We search 11 crystals of three elements for one with a minimum direct gap of 1.9 eV, give or take 0.1 eV, running optB86b-vdW in VASP 6.6.1 for one candidate at a time. Before these calculations, another method, PBEsol, relaxes the crystal structures. The mean atomic mass is already known for every candidate:

```
candidate           mean atomic mass (u)
NbInO4 (P2/c)                      45.29
Ge2TeS (R3m)                       76.23
LuIn3C3 (P6_3/mmc)                 79.35
YNbO4 (P2/c)                       40.97
TaSbO5 (I4mm)                      54.67
K3LiGe4 (Pnma)                     51.84
ScGaN2 (R-3m)                      35.67
Al2InSb3 (P3m1)                    89.01
TaAgO3 (R-3c)                      67.36
KHCl2 (I4/mcm)                     27.75
Zn2TeS (P-4m2)                     72.60
```

Earlier results for crystals of three elements show that those with a higher mean atomic mass mostly have a smaller minimum direct gap. This guides the choice of candidates.

We begin the search at YNbO4, which yields 3.7 eV.

We need a lower value and turn to TaAgO3, with a higher mean atomic mass of 67.36 u. It returns 1.9 eV.

That matches 1.9 eV, and the search ends with this crystal after two runs.